## Finding the biaxial strain in the (010) plane that gives InS (C2/m) the minimum direct gap we want

Here is how I looked for the biaxial strain in the (010) plane that brings the minimum direct gap of InS (C2/m) to 1.70 eV, within 0.02 eV. All runs used HSE06 in PySCF. These calculations start from structures that had already been relaxed with PBE+D3(BJ). Keep in mind that the calculations can only be done at 0, +1, +2 and +3 %.

The first run, at 0 %, gave 2.10 eV. After the first result came back too high at an end of the range, the search could only go one way. +2 % was next in line and returned 1.84 eV. A straight line through the last two runs reaches the target at about +3.1 %. The nearest setting available is +3 %, which gave 1.69 eV. Since that falls inside the tolerance, no further runs were needed. In total it took three runs.